Which of 13 crystals that contain copper has an elastic constant C12 of 44 GPa, within 5 GPa? We calculate the elastic constant C12 one candidate at a time with AM05 in SIESTA.

Earlier calculations give the formation energy for every candidate, as the following table shows.

```
candidate    structure  formation energy (eV/atom)
InCu2Sb          P-6m2                       0.068
InCuO2            R-3m                      -1.061
Cu3Ag       Cu3Au type                       0.095
Cu3AgO2           R-3m                      -0.259
ZnAl4Cu           I422                      -0.045
NiCu2         fluorite                       0.638
HfCu         CsCl type                      -0.082
BaCu2S2         I4/mmm                      -0.998
CdCuS2            P3m1                      -0.249
SrCu2S2         I4/mmm                      -0.955
Cu2PbS2         I4/mmm                      -0.247
GaCuBTe4           I-4                       0.046
Rb3K3Cu2O2       P-4m2                      -0.345
```

For crystals that contain copper, earlier results link a higher formation energy to a higher elastic constant C12 in most cases, and we pick candidates accordingly.

Our first calculation, for Rb3K3Cu2O2, yields 10 GPa.

The result is too low. Next comes GaCuBTe4, whose formation energy is higher at 0.046 eV/atom, and it yields 41 GPa.

This crystal meets the target of 44 GPa, so the search ends after two runs.